This workflow looks for the pressure that brings the volume per atom of Ge2TeSe (R-3m) to 24.644 Å³, with a tolerance of 0.030 Å³. The calculations use PBE in VASP. The set of settings for which runs can be carried out is fixed to 0, 0.5, 1 and 1.5 GPa.

Starting at 0 GPa, the calculation returns 24.868 Å³.

The current result is too high. Since pressure lowers the volume per atom, the next setting is chosen on the side that corrects this, which is 0.5 GPa. It gives 24.639 Å³. This result is within the tolerance, so the search ends here.